## Birefringence of LiIO3 (P6_3) as a function of strain along [0001] under uniaxial stress

This search determines the strain along [0001] under uniaxial stress that gives LiIO3 (P6_3) a birefringence of -0.135 within 0.001. Each run is a PBEsol calculation in VASP 6.6.1. Only the following settings can be computed: -1, 0, +1 and +2 %.

The initial run is at 0 %. It gives -0.132. Too high so far. To find out which way to go, a second run is made at +1 %, with the result -0.129.

From a straight line through the two latest points, the target lies at about -1.0 %. At -1 %, the nearest setting, the result is -0.135. The result lies close enough to the target of -0.135, so no further run is needed.